**Maximum zone-centre phonon frequency without LO shift across a set of crystals that contain barium**

Using SevenNet-0 in SevenNet 0.13.0, the maximum zone-centre phonon frequency without LO shift of 8 crystals that contain barium is calculated one candidate at a time until one lies within 10 cm⁻¹ of 761 cm⁻¹. Values of the mean nearest-neighbour distance for all candidates were available from earlier calculations and are collected below.

| candidate | mean nearest-neighbour distance (Å) |
|---|---|
| BaHfAl6Ni4 (P6/mmm) | 2.58 |
| Ba3SrZr2Hf2O12 (I4mm) | 2.27 |
| BaSrHfSnO6 (P4/nmm) | 2.25 |
| Ba2CaPb3O9 (P-3m1) | 2.32 |
| BaZrTe3 (P6_3/mmc) | 3.11 |
| BaHf2SnO6 (P4/mmm) | 2.25 |
| Ba3V2CdO9 (P-3m1) | 2.10 |
| Ba2HgPdO4 (P4/mmm) | 2.22 |

Earlier results for crystals that contain barium show that those with a larger mean nearest-neighbour distance mostly have a lower maximum zone-centre phonon frequency without LO shift. This trend guides the choice of candidates.

1. For the first candidate, BaHf2SnO6, the maximum zone-centre phonon frequency without LO shift comes out as 739 cm⁻¹.
2. This lies below the target. With its smaller mean nearest-neighbour distance of 2.22 Å, Ba2HgPdO4 is calculated next and gives 576 cm⁻¹.
3. The result for Ba2HgPdO4 moved away from the target, against the rule of thumb, so the mean nearest-neighbour distance is not all that counts. The search continues. Being below the target, this calls for a smaller mean nearest-neighbour distance. Ba3V2CdO9, at 2.10 Å, gives 761 cm⁻¹.

With a result inside the tolerance, this is the crystal sought, found after three runs.